To settle which share of Sn replaced by Ti yields a lattice parameter a of 4.3019 Å for AuSn (NiAs type), within 0.0040 Å, a series of PBEsol calculations was run in VASP. Runs are available at 0, 6.25, 12.5 and 25 % and at no other settings.

The search begins at 0 %, where the result is 4.3359 Å. The search began at the edge of the range, where the result turned out too high. That narrowed the options to settings on one side only, and the following run, with 6.25 %, gives 4.3118 Å. Since the last step was on course but too small, the next run is placed further along, at 12.5 %, and yields 4.3027 Å. The result sits close enough to the target to count as a hit, and the search finishes after three runs.